There are 9 crystals of space group P1 that contain nitrogen to choose from. We want one whose bulk modulus is 141.96 GPa, within 1.00 GPa, and we calculate one candidate at a time with PBE in the unnamed code. Before we begin, it helps to see what is known. Earlier calculations give the following formation energies for the candidates.

```
candidate    formation energy (eV/atom)
Y2AlGa2InN6                     -0.8110
TiSi2GeN4O2                     -1.3505
Zn4Si3GeN8                      -0.5188
SiGe4SnN8                       -0.0248
Al3GaIn2N6                      -0.7070
YSc2Al2InN6                     -1.2126
Si9Ge3N16                       -0.7917
Y2Al2GaInN6                     -0.9608
Zn4SiGe3N8                      -0.2333
```

For crystals of space group P1 that contain nitrogen, earlier results suggest a pattern. Where the formation energy is higher, the bulk modulus is mostly higher as well. We let this guide the search.

Our first calculation is for Al3GaIn2N6. The bulk modulus is 164.74 GPa. Too high. To bring the value down, we move to a lower formation energy. The next candidate is YSc2Al2InN6 with -1.2126 eV/atom, and it gives 142.30 GPa. That value is near enough to the target, and we stop here with this crystal.